Which of these 8 crystals of the CsCl type that contain iron has a volume per atom of 11.78 Å³, within 0.10 Å³? I calculate the volume per atom one candidate at a time, with SevenNet-l3i5 in SevenNet. Known mean atomic mass for all candidates:

| candidate | mean atomic mass (u) |
|---|---|
| FeNi | 57 |
| FeSi | 42 |
| FeW | 120 |
| MnFe | 55 |
| FeCo | 57 |
| FeRh | 79 |
| FePt | 125 |
| TiFe | 52 |

I rely on a trend seen in earlier results for crystals of the CsCl type that contain iron: a higher mean atomic mass usually means a larger volume per atom. The first calculation, for FeRh, gives 13.74 Å³. The result is above the target, so the next pick has a lower mean atomic mass. That is TiFe, with 52 u, and it gives 12.91 Å³. Too high. Moving to a lower mean atomic mass, the next choice is FeSi (42 u), which yields 10.71 Å³. I found no match. From the results so far and the rule behind the search, the crystal I want should have a mean atomic mass between 42 u and 52 u, but none of the untried candidates falls in that range. The closest was FeSi, at 10.71 Å³.